**Adjusting biaxial strain in the (0001) plane to set the volume per atom of CaMg14Nb (P-6m2)**

The aim was a volume per atom of 23.21 Å³ for CaMg14Nb (P-6m2), with a tolerance of 0.06 Å³, reached by varying the biaxial strain in the (0001) plane. All runs were done in VASP 6.6.1 at the PBEsol level. Runs were available for -1.6, -0.8, 0, +0.8 and +1.6 %, and only for these.

The search began at 0 %, which gave 22.66 Å³. It is known that stretching a crystal usually gives it more volume. With the value too low, +1.6 % was chosen next and gave 23.25 Å³. This lay close enough to 23.21 Å³, and the search was ended after two runs.